## Search for the biaxial strain in its plane that gives B2PN (single layer) the wanted mean nearest-neighbour distance

At which biaxial strain in its plane does the mean nearest-neighbour distance of B2PN (single layer) reach 1.52 Å, within 0.01 Å? This was determined with PBEsol calculations in VASP. At -3, -1.5, 0, +1.5 and +3 %, and at no other setting, runs could be performed.

The first run, at 0 %, gives 1.56 Å.
Given that stretching a crystal usually moves its atoms apart, and that the value so far is too high, the next setting is -1.5 %. It gives 1.54 Å.
From a straight line through the two most recent results, the target should be met at roughly -3.0 %. At -3 %, the nearest available setting, the result is 1.52 Å.
The result meets the target of 1.52 Å within the tolerance, which ends the search.